Finding the biaxial strain in the (110) plane that gives GaP (zinc blende) a target electronic permittivity

I look for the biaxial strain in the (110) plane at which the electronic permittivity of GaP (zinc blende) comes to 10.77, within 0.02, using PBEsol in the unnamed plane-wave code. I could only run the calculations at -1, 0, +1 and +2 %.

My first run is at 0 % and yields 10.63. The result lies below the target, but the direction is not yet clear from one run, so I try −1 %. That gives 10.54.

From a straight line through the last two points, the target should lie at about +1.6 %. The closest setting I can use is +2 %, and it gives 10.93. The last two runs, joined by a straight line, point to about +0.8 %. I take +1 % as the nearest setting and obtain 10.76. This is within the tolerance, so I stopped after four runs.